Biaxial strain in the (0001) plane required for a target volume per atom in In2Ni3Pd (P-6m2)

Question: at which biaxial strain in the (0001) plane does the volume per atom of In2Ni3Pd (P-6m2) reach 16.350 Å³, within 0.020 Å³? The answer is obtained from PET-OMat-S calculations in UPET 0.3.1. Calculations are available only at -1.5, -1, -0.5 and 0 %.

The first run, at -1.5 %, gives 16.242 Å³. It is known that stretching a crystal usually gives it more volume. As the value so far is too low, the search continued with -1 %. The result was 16.350 Å³. This is within the tolerance of the target, and the search ends.